Search over biaxial strain in the (001) plane for Si2As3PO14 (P1). Goal: in-plane stress = 6.0 GPa within 0.6 GPa. Runs: PBEsol, VASP. Runs are available only at -2, -1, +1 and +2 %.

Run 1, at −2 %: −6.3 GPa.

The result is too low, and more stretching needs more tensile stress. That points to −1 %, which was run next and gives −3.1 GPa.

Estimate by straight line: +1.8 %. Next run at +2 %: 5.7 GPa.

The result is close enough to 6.0 GPa. Search ends.